The question to be answered is at which number of layers the band gap of GaSe (P6_3/mmc) reaches 1.160 eV, within 0.040 eV. It is answered by calculations with PBE+D3(BJ) in the unnamed plane-wave code. Calculations can be carried out at the following settings only: 1, 2, 3 and 4 layers.

First, the calculation is carried out at 1 layer. The result is 2.048 eV. At the first setting, which lies at one end of those available, the value is too high. It follows that the next candidate is 2 layers. This run gives 1.523 eV.

The change was in the right direction but too small. A run at 3 layers, further along, yields 1.289 eV. As the previous step was correct in direction but short of the target, the next run is made at 4 layers, giving 1.165 eV. This is within the tolerance, and the search is ended.